**Screening crystals that contain germanium for a specified Debye temperature**

Task: search 15 crystals that contain germanium for a Debye temperature of 213 K within 10 K, running MACE-MPA-0 in MACE for one candidate at a time. Below, mean nearest-neighbour distance for each candidate, taken from earlier calculations.

| candidate | structure | mean nearest-neighbour distance (Å) |
|---|---|---|
| ZrTiGe4O12 | C2 | 1.780 |
| SiGeSn2 | Pm | 2.547 |
| GeO | rock salt | 2.393 |
| Ta6SiGe | Pm-3 | 2.602 |
| Si3GePb2C6 | P31m | 1.989 |
| Ni3PtSi4Ge4 | I4/mmm | 2.419 |
| Si7Ge | P-43m | 2.376 |
| Co2Ni2Si3Ge | Pm | 2.291 |
| CaHfRu4Ge4 | C2/m | 2.546 |
| SiGeSO3 | P1 | 1.745 |
| TiPtSiGe | Pmn2_1 | 2.511 |
| SiGeSn4N8 | Pm | 1.901 |
| SiGeSN2 | Cm | 1.848 |
| Cu4SiGeSn2O12 | R3 | 1.932 |
| SrCuGe3 | Fmm2 | 2.668 |

Earlier results for crystals that contain germanium show mean nearest-neighbour distance and Debye temperature mostly moving in opposite directions: a larger mean nearest-neighbour distance, a lower Debye temperature. The next candidate is chosen accordingly. Calculating Ni3PtSi4Ge4 first yields a Debye temperature of 302 K. To bring the value down, we choose a larger mean nearest-neighbour distance. SrCuGe3 has 2.668 Å and gives 212 K. This crystal meets the tolerance and ends the search.